Using VASP 6.6.1 with PBE, we searched for the biaxial strain in the (001) plane that brought the in-plane stress of BaFeCoAs2 (I-4m2) to 2.8 GPa, within a tolerance of 0.3 GPa. Only the settings -2, -1, +1 and +2 % were available for the calculations.

The search began at −1 %, which gave −1.5 GPa.

The value obtained so far was too low. Since more stretching needs more tensile stress, the search moved to +2 %, which gave 2.7 GPa.

The target of 2.8 GPa was thus met within the tolerance, and no further runs were made.